**Finding a crystal with a set band gap among crystals that contain potassium**

The question is which of 11 crystals that contain potassium reaches a band gap of 5.7 eV, within 0.2 eV. We answer it by calculating one candidate after the other with PBE in Quantum ESPRESSO. For each candidate, the table lists the formation energy from earlier calculations.

| candidate | structure | formation energy (eV/atom) |
|---|---|---|
| KLiSO | P3m1 | -1.0147 |
| KZrCuS3 | Cmcm | -1.2948 |
| KAsO2 | R-3m | -1.0211 |
| K3BrCl2 | Immm | -1.9485 |
| K4TaSbO6 | P3 | -1.8528 |
| CsKF2 | R-3m | -2.6608 |
| KNaO | half-Heusler | -1.0314 |
| K4VSbO6 | P3 | -1.6949 |
| KYZn6P5 | I4mm | -0.3451 |
| K3Cr2CuO8 | P-3m1 | -1.8089 |
| K2ReI3Cl3 | Fmm2 | -1.0241 |

To choose the next candidate, we use a trend seen in earlier results for crystals that contain potassium: where the formation energy is higher, the band gap is mostly smaller.

The search opens with KZrCuS3. Its band gap is 0.6 eV.

We fall short of the target, so the next candidate is CsKF2, with a lower formation energy of -2.6608 eV/atom. Its result is 5.6 eV.

That is close enough to the target of 5.7 eV, so this crystal is our answer.